**Candidates for a target density among crystals of two elements**

This memo records a search among 10 crystals of two elements for a density of 11.95 g/cm³ within 0.50 g/cm³, calculating one candidate at a time with HSE06 in the unnamed code.

The candidates and their known mean atomic mass values are as follows.

```
candidate	structure	mean atomic mass (u)
CaTe	NiAs type	83.84
Al2Ir	P-62m	82.06
Pt5Mo	P-62m	178.56
Nb2W	I4/mmm	123.22
PtMo3	Pm-3n	120.73
Ta2C	P-31m	124.64
TaAg5	C2/m	120.05
NiPt	CsCl type	126.89
InP	wurtzite	72.90
SnO2	I-42d	50.24
```

Within crystals of two elements, earlier results link a higher mean atomic mass to a higher density in most cases. The selection relies on this.

CaTe is calculated first. Its density is 4.25 g/cm³.

The last value is too low. Moving to a higher mean atomic mass, the next candidate is NiPt, with 126.89 u. It gives 16.43 g/cm³.

By a linear estimate from the last two results, the target lies at a mean atomic mass near 111.06 u. TaAg5, at 120.05 u, is the closest remaining candidate and gives 11.42 g/cm³.

The result is below the target, so the next candidate has a higher mean atomic mass: Nb2W, at 123.22 u. It gives 12.02 g/cm³.

With 12.02 g/cm³, Nb2W meets the target of 11.95 g/cm³.